The task is to find, among 11 crystals of four elements, one whose minimum direct gap is 2.63 eV within 0.07 eV. Candidates are calculated one by one with MS0, using VASP. Each candidate has a mean nearest-neighbour distance known from earlier calculations. These values appear in the following table.

| candidate | structure | mean nearest-neighbour distance (Å) |
|---|---|---|
| SrTaNO2 | P4mm | 2.0764 |
| Sc2AgAsSe2 | I-4m2 | 2.6154 |
| Sr2SiGeO6 | Fm-3m | 1.9983 |
| Mg2Zn2TeS3 | P3m1 | 2.4373 |
| BaTaNO2 | P4mm | 2.1160 |
| LiInCd2Se4 | I-42m | 2.5884 |
| GeSnSeS | R3m | 2.7039 |
| Ba2SiGeO6 | Fm-3m | 2.0579 |
| NaInCd2Se4 | I-42m | 2.6450 |
| Ca2SiGeO6 | Fm-3m | 1.9557 |
| Al2AgAsSe2 | I-4m2 | 2.4708 |

For crystals of four elements, earlier results link a larger mean nearest-neighbour distance to a smaller minimum direct gap in most cases. The choice of the next candidate follows this rule. A first calculation, for GeSnSeS, yields a minimum direct gap of 0.37 eV. The result lies below the target. The next candidate therefore has a smaller mean nearest-neighbour distance, namely Ca2SiGeO6 at 1.9557 Å, and gives 2.65 eV. Since this falls within the tolerance, the search is complete and this crystal is the answer.